The target is a density of 6.54 g/cm³ for Ba2TiSnO6 (P4/mmm). A deviation of up to 0.01 g/cm³ is acceptable. We change the biaxial strain in the (001) plane and calculate with PET-OMat-S in UPET. Keep in mind that only a few settings are available. They are -2.25, -1.5, -0.75 and 0 %.

We begin at 0 %. The first run gives 6.41 g/cm³.

The current value is too low. Here the physics helps, since stretching a crystal usually lowers its density. The next setting is therefore -1.5 %. It gives 6.54 g/cm³. We have hit the target within the tolerance. The search is over.